The elastic constant C44 of 13 crystals of space group Pm-3n is to be calculated with PBEsol in VASP 6.6.1, one candidate at a time, until one meets 45.5 GPa within 4.0 GPa.

Earlier calculations provide the mean nearest-neighbour distance for every candidate, as summarised below.

\begin{tabular}{lr}
\hline
candidate & mean nearest-neighbour distance (Å) \\
\hline
Nb3Ir & 2.630 \\
Zr3Au & 2.805 \\
Ta3Au & 2.665 \\
W3Si & 2.524 \\
PtMo3 & 2.552 \\
Nb3Rh & 2.628 \\
Cr3Si & 2.298 \\
V3Au & 2.475 \\
Zr3Sn & 2.867 \\
Cr3Sn & 2.436 \\
V3Sb & 2.509 \\
Cr3Ge & 2.330 \\
V3Co & 2.363 \\
\hline
\end{tabular}

Among crystals of space group Pm-3n, a larger mean nearest-neighbour distance has mostly gone with a lower elastic constant C44 in earlier results, which helped direct the search.

1. The search starts with V3Sb, for which the elastic constant C44 is 74.5 GPa.
2. To bring the result down, we choose a crystal with a larger mean nearest-neighbour distance, Nb3Ir at 2.630 Å, which gives 83.6 GPa.
3. The result for Nb3Ir runs against the rule of thumb and away from the target, indicating that the mean nearest-neighbour distance does not fully determine it. The search proceeds. With the result too high, the search moves to Zr3Au, whose mean nearest-neighbour distance of 2.805 Å is larger, and obtains 47.3 GPa.

The search thus ends with this crystal as the one that was sought.